The aim is a volume per atom of 29.98 Å³ (tolerance 0.02 Å³) for CdHgTeS (P3m1), to be reached by varying the biaxial strain in the (11-20) plane. Calculations use PBEsol in VASP. The accessible settings are restricted to 0, +0.5, +1 and +1.5 %.

The search begins at 0 %, with a result of 29.58 Å³.

+1 % is chosen next because the value is too low and stretching a crystal usually gives it more volume. This run gives 29.84 Å³.

From a straight line through the last two runs, the target lies near +1.54 %. Running at the nearest setting, +1.5 %, yields 29.99 Å³.

This lies within the tolerance, and the search ends after three runs.